## Finding a crystal with a given density of states near the Fermi level among films that contain titanium

Among 9 films that contain titanium, the one with a density of states near the Fermi level of 0.51 states/eV per atom is to be found, to within 0.01 states/eV per atom. The candidates are calculated one at a time in Quantum ESPRESSO 7.5 with PBE.

From earlier calculations, the mean nearest-neighbour distance is already available for every candidate. These values are shown below.

```
candidate,crystal structure,film,mean nearest-neighbour distance (Å)
Ti3CoO2(10-10),–,"10 Å, Co at the surface",2.09
TiC(001),rock salt,8.7 Å,2.12
TiNbB2(100),Pmn2_1,9.3 Å,2.05
HfTi3N4(110),P4/mmm,10.9 Å,2.09
TiAs(11-20),P6_3/mmc,3.7 Å,2.51
ZrTiN2(010),Pmmn,4.5 Å,2.13
TiNb2C3(010),Immm,4.4 Å,2.13
TiCrSe2(10-10),P-3m1,9.5 Å,2.55
Hf3TiNb2N6(100),C2/m,6.7 Å,2.16
```

Among films that contain titanium, a larger mean nearest-neighbour distance has mostly been found together with a higher density of states near the Fermi level in earlier results. The search is guided by this rule.

First, TiC(001) is calculated, and a value of 0.16 states/eV per atom is found. The result lies below the target. For this reason TiCrSe2(10-10) is taken next, as its mean nearest-neighbour distance is larger (2.55 Å). A value of 0.58 states/eV per atom is obtained. From the last two results, a straight line suggests a mean nearest-neighbour distance of about 2.48 Å. The candidate closest to this is TiAs(11-20), with 2.51 Å, and a value of 0.69 states/eV per atom is found. The rule of thumb does not hold for TiAs(11-20): its result has moved away from the target. Other factors besides mean nearest-neighbour distance must play a part, and the search is continued. A smaller mean nearest-neighbour distance should bring the value down, so ZrTiN2(010) is chosen, with 2.13 Å. Its result is 0.51 states/eV per atom. With this crystal the target is reached, so no further candidates need to be calculated.